The aim is to find the biaxial strain in the (110) plane at which the density of Ge (Ia-3) reaches 5.82 g/cm³, to within 0.02 g/cm³. This is determined from calculations with r2SCAN in GPAW. The settings open to calculation are limited to -1.5, 0, +1.5 and +3 %.

The search begins at 0 %, which gives 5.70 g/cm³. At this stage the result is too low. It is known that stretching a crystal usually lowers its density, so the search moved to −1.5 %, which gave 5.82 g/cm³. As this is within the tolerance around the target, the search ends.